Using PBEsol in the unnamed plane-wave code, we look for the biaxial strain in the (0001) plane at which Ti2Ga (P6_3/mmc) has a basal-plane Drude plasma energy of 3.09 eV, give or take 0.02 eV. Calculations are only available at the following settings: -4.5, -3, -1.5 and 0 %.

Our first run is at 0 % and gives 2.84 eV. A first run at the outermost setting gave a value that was too low. The only way to go from there is toward the other end, so we tried -1.5 % next and got 3.00 eV. A linear estimate based on the last two runs gives about -2.3 %. The closest available choice is -3 %, which yields 3.10 eV. This is close enough to the target of 3.09 eV, and the search ends after three runs.